# Search over share of Al replaced by In for a target mean nearest-neighbour distance in Al2HgTe4 (I-4)

We want to know the share of Al replaced by In at which Al2HgTe4 (I-4) has a mean nearest-neighbour distance of 2.662 Å, to within 0.006 Å. The runs below were done with PBEsol in VASP. Results can be looked up for the settings 0, 25, 50, 75 and 100 %, but not for any intermediate setting.

Starting at 100 %, we obtain 2.812 Å. The first run was made at an extreme setting, and the result was above the target. Only one side of the range is left to try. With 75 % the value is 2.750 Å. A straight line through the two latest points meets the target at roughly 40 %, so the next run is at the nearest available setting, 50 %. It yields 2.691 Å.

We are closer but not yet there, so the next run goes further, to 25 %, and gives 2.677 Å. The last step went the right way but not far enough, so the next run is at 0 %, further on. It gives 2.663 Å. At 0 % we get 2.663 Å, which is close enough to 2.662 Å. The search is finished after five runs.